The task is to find, among 15 crystals of space group Cmcm, a crystal whose density is 8.657 g/cm³ to within 0.200 g/cm³. Candidates are computed one by one with PBE in the unnamed code.

The mean atomic mass is already known for every candidate and is listed below.

```
candidate  mean atomic mass (u)
SiC                        20.0
Cr                         52.0
Al2H                       18.3
Ca3TiN3                    30.0
Te                        127.6
BiP                       120.0
Sr                         87.6
Cd                        112.4
P                          31.0
LaAl3Ag                    65.5
Ga2O3                      37.5
Ce                        140.1
WS                        108.0
MnC2                       26.3
Nb2WSe5                    95.6
```

For crystals of space group Cmcm, previous results suggest that the density is mostly higher where the mean atomic mass is higher. The choice is guided by this.

1. For the first candidate, Al2H, the calculation gives 2.241 g/cm³.
2. The result lies below the target. We therefore move to Ce, with a higher mean atomic mass of 140.1 u, and obtain 8.743 g/cm³.

This result is within the tolerance of the target value, so the search stops, having needed two runs.